## Which of the crystals of space group Pm has the required minimum direct gap?

We are given 9 crystals of space group Pm and wish to find one whose minimum direct gap lies within 0.08 eV of 2.79 eV. The minimum direct gap is computed for a single candidate at a time, with PBE in FLEUR MaX-R8.1.

We start from the following table, which gives the known mean atomic mass of each candidate.

```
candidate    mean atomic mass (u)
Sc3GaN4                        33
GaAlN2                         31
GaInTeS                        86
Y4Sc2GaInN8                    46
Pb2TeS                        144
MgZn7O8                        38
BaSrTi2O6                      42
Cd4Te2SeS                     102
Ga3InN4                        48
```

Earlier results for crystals of space group Pm show that those with a higher mean atomic mass mostly have a smaller minimum direct gap. We use this to guide the choice. We begin with Sc3GaN4, and its minimum direct gap is found to be 1.37 eV. Since the value is too low, we choose GaAlN2, with a lower mean atomic mass of 31 u, and obtain 2.79 eV. This is the crystal we were looking for, so the search ends here.